Using r2SCAN in VASP 6.6.1, we calculate the elastic constant C12 of 11 crystals that contain potassium, one at a time, until we find one at 21.62 GPa within 3.00 GPa.

From earlier calculations, we already know the formation energy of each candidate. The table below lists these values.

| candidate | formation energy (eV/atom) |
|---|---|
| KTlCl2 (P-3m1) | -1.6682 |
| KLaHf2O6 (P4/mmm) | -3.6487 |
| KMg4As2P (P4/mmm) | -0.7907 |
| KNbS3 (R3m) | -1.1818 |
| KHf2BiO6 (P4/mmm) | -2.9017 |
| K2PtCl6 (Fm-3m) | -1.4432 |
| KNbO3 (R3m) | -2.8282 |
| KBr (CsCl type) | -2.0271 |
| K4CdP2 (R-3m) | -0.4661 |
| CsKCdSe2 (P-4m2) | -0.8014 |
| KPb2PCl2 (P-6m2) | -1.0745 |

Among crystals that contain potassium, a higher formation energy usually goes with a lower elastic constant C12, according to earlier results. This helps us decide which candidate to try next. Our first calculation is for KNbS3, with a result of 37.55 GPa. The result is above the target. We therefore move to a higher formation energy and try KMg4As2P (-0.7907 eV/atom), which gives 13.43 GPa. Joining the last two results with a straight line points to a formation energy of about -0.9235 eV/atom. Among the remaining crystals, CsKCdSe2 is closest with -0.8014 eV/atom. It yields 20.02 GPa. With that, this crystal meets the target of 21.62 GPa, and no further candidates need checking.